A search through crystals that contain tellurium for a wanted band gap

This part of the report searches 12 crystals that contain tellurium for one with a band gap of 0.208 eV, within 0.010 eV, and the band gap of each candidate is calculated in turn with PBEsol+D3(BJ) in SIESTA 5.4.2. These calculations start from crystal structures which had been relaxed with PBE+D3(BJ) beforehand.

Since the mean atomic mass is already available for every candidate, it is given in the following table.

<table>
<tr><th>candidate</th><th>structure</th><th>mean atomic mass (u)</th></tr>
<tr><td>InTe</td><td>R3m</td><td>121.21</td></tr>
<tr><td>In6TeSe4S</td><td>Cm</td><td>97.04</td></tr>
<tr><td>In8Te2Se3S3</td><td>Pm</td><td>94.18</td></tr>
<tr><td>BiSbTeSe2</td><td>P2/m</td><td>123.26</td></tr>
<tr><td>Ga3InTeSe3</td><td>P3m1</td><td>86.06</td></tr>
<tr><td>Sb2Te2Se</td><td>R-3m</td><td>115.54</td></tr>
<tr><td>In8Te2Se5S</td><td>Pm</td><td>100.04</td></tr>
<tr><td>Ga4Te2SeS</td><td>P3m1</td><td>80.64</td></tr>
<tr><td>GeSnBi4Te8</td><td>Cm</td><td>146.29</td></tr>
<tr><td>Ga3In3TeSe5</td><td>Cm</td><td>89.67</td></tr>
<tr><td>Bi3SbTe6</td><td>Pm</td><td>151.43</td></tr>
<tr><td>BiSbTeSe2</td><td>R3m</td><td>123.26</td></tr>
</table>

Since earlier results for crystals that contain tellurium show that a higher mean atomic mass generally comes with a smaller band gap, this was used as a guide in the search.

The search begins with BiSbTeSe2 (R3m), for which the calculation gives 0.346 eV. The value is above the target, so the search moves to a candidate with a higher mean atomic mass. This is GeSnBi4Te8, whose mean atomic mass is 146.29 u, and it gives 0.212 eV. Since this result lies within the tolerance, this crystal is the one being looked for, and the search was complete after two runs.